Search over biaxial strain in the (001) plane for a set mean nearest-neighbour distance in Si5GeN8 (Pm)

For Si5GeN8 (Pm), the biaxial strain in the (001) plane is varied until the mean nearest-neighbour distance comes within 0.0008 Å of 1.7449 Å. All runs use PBE in VASP 6.6.1. No setting other than -2.4, -1.6, -0.8 and 0 % is open for a run.

The first run, at 0 %, gives 1.7495 Å. A value that is too high calls for a change of setting. It is known that stretching a crystal usually moves its atoms apart. This points to −1.6 %. With −1.6 %, the value is 1.7400 Å. The last two points, joined by a straight line, meet the target at about −0.77 %. The closest setting on offer is −0.8 %. There the value is 1.7454 Å. The result meets the target within the tolerance. No further runs are needed.